# Tuning the volume per atom of BN (P6_3/mmc) by strain along [1-100] under uniaxial stress

The aim is to find the strain along [1-100] under uniaxial stress at which BN (P6_3/mmc) has a volume per atom of 8.79 Å³ to within 0.01 Å³. Each run is an LDA calculation in GPAW 26.7.0. Calculations are available only at 0, +1.2, +2.4 and +3.6 %.

The first run, at 0 %, gives 8.70 Å³. The search moves to +1.2 %, because the value is too low and stretching a crystal usually gives it more volume. The result there is 8.79 Å³. That matches the target of 8.79 Å³ within the tolerance, and the search stops here.